Finding the shear strain between [110] and [001] that gives AlB3N4 (P-43m) a chosen minimum direct gap

At what shear strain between [110] and [001] does the minimum direct gap of AlB3N4 (P-43m) reach 5.119 eV, within 0.010 eV? We answer this with calculations using G0W0@PBE in VASP. The atomic positions and cell shapes come from an earlier relaxation with PBEsol. Only the following settings are available for runs: 0, +1.12, +2.25 and +3.38 %.

A first calculation at +2.25 % yields 4.992 eV.

The value is below the target. With only one run we do not yet know the direction, so we try 0 % and obtain 5.122 eV.

This result is close enough to the target of 5.119 eV, and we stop here after two runs.